**Matching a wanted band gap within a set of crystals that contain barium**

Among 12 crystals that contain barium, we look for one with a band gap of 1.998 eV, to within 0.100 eV. Calculations use MS2 in VASP 6.6.1, one candidate per run. These calculations start from structures that had already been relaxed with PBE.

For each candidate, the mean atomic mass is known in advance:

| candidate | structure | mean atomic mass (u) |
|---|---|---|
| BaSrTi2O6 | Imm2 | 41.7 |
| Ba2NbBiO6 | P4/mmm | 67.3 |
| BaSrHf2O6 | Imm2 | 67.8 |
| Ba3Mg2Ta3Sb10 | Amm2 | 123.4 |
| Ba2Hf2Te3Se3 | P-6m2 | 125.1 |
| Ba2Pd4SbAsP2 | I4mm | 95.9 |
| Ba2TiNbO6 | P4/mmm | 51.1 |
| BaCd2TeC | P3m1 | 100.4 |
| BaCaTi2O6 | P4mm | 36.9 |
| Ba2As2O5 | P2_1/c | 56.1 |
| BaCdPbO4 | I4mm | 74.4 |
| Ba2LaFeO6 | Fm-3m | 56.5 |

Among crystals that contain barium, a higher mean atomic mass has mostly gone with a smaller band gap in earlier results, and this guides which candidate we try.

We start with BaCd2TeC. Its band gap comes out as 0.177 eV. That's too low, so next is a crystal with a lower mean atomic mass: Ba2NbBiO6, at 67.3 u. It gives 0.000 eV. Contrary to the rule of thumb, Ba2NbBiO6 takes us further from the target. The mean atomic mass is clearly not the only factor, and we continue. Because the result is too low, BaCaTi2O6 is calculated next. Its mean atomic mass of 36.9 u is lower, and it yields 2.046 eV. The value is within the tolerance, so the search ends with this crystal after three runs.